Calculations with PBEsol in GPAW were used to find the thickness of a film with (111) faces at which Mg2Sn (antifluorite) attains a mean nearest-neighbour distance of 2.8580 Å, within 0.0004 Å. Runs are restricted to the settings 3.9, 7.8, 11.7 and 15.6 Å.

Initially, a value of 2.8586 Å was obtained at 7.8 Å. As the value was too high and the direction of change was not yet known, a second run was made at 3.9 Å. It gave 2.8577 Å. As this falls within the tolerance, no further settings were examined.